Which of 12 crystals that contain scandium has a bulk modulus of 103.35 GPa, within 5.00 GPa? We calculate the bulk modulus for one candidate at a time, with PBEsol in the unnamed plane-wave code. We already have the volume per atom for all candidates from earlier calculations. They are listed below.

| candidate | volume per atom (Å³) |
|---|---|
| YSc2AlN4 (Cm) | 11.37 |
| Sc2GeTe (R-3m) | 22.43 |
| YScInN3 (I4mm) | 12.77 |
| Sc2GeS (R-3m) | 18.65 |
| YSc2In2N5 (R-3m) | 12.32 |
| Y2Sc2Si3 (P-6m2) | 24.58 |
| Y2Sc3N5 (Immm) | 12.43 |
| ScGa2N3 (Imm2) | 12.29 |
| Sr2ScRuO6 (Fm-3m) | 12.51 |
| Sc2AlN3 (P-3m1) | 10.20 |
| ScAlIn2N4 (Cm) | 13.77 |
| ScTlS2 (P6_3/mmc) | 22.17 |

Earlier results hold a useful hint for crystals that contain scandium. Those with a larger volume per atom tend to have a lower bulk modulus. So the volume per atom guides the search.

First we calculate YSc2AlN4. Its bulk modulus is 183.63 GPa. Too high. We need a larger volume per atom, so we take ScTlS2 (22.17 Å³). It gives 57.12 GPa. A linear estimate through the two most recent results gives a volume per atom of about 18.22 Å³. Of the candidates still available, Sc2GeS lies nearest at 18.65 Å³, and its result is 89.80 GPa. The result is too low. A crystal with a smaller volume per atom should help. We choose ScAlIn2N4, at 13.77 Å³, and get 150.35 GPa. After four runs, the search stops. The results and the search rule point to a volume per atom between 13.77 Å³ and 18.65 Å³. None of the remaining candidates lies there. The nearest value came from Sc2GeS: 89.80 GPa.